The aim is to find the pressure at which LaAu (Cmcm) has a lattice parameter b of 11.317 Å, within 0.004 Å. Method: WC in SIESTA. Calculations can be done at 0, 0.5, 1 and 2 GPa and at no other setting.

First run: 0 GPa, result 11.339 Å.

1 GPa comes next, because pressure usually shortens the lattice parameters and the value so far is too high. It gives 11.299 Å.

The last two results, joined by a straight line, hit the target at about 0.55 GPa. A run at 0.5 GPa, the nearest setting, gives 11.318 Å.

This meets the target of 11.317 Å within the tolerance, and the search ends after three runs.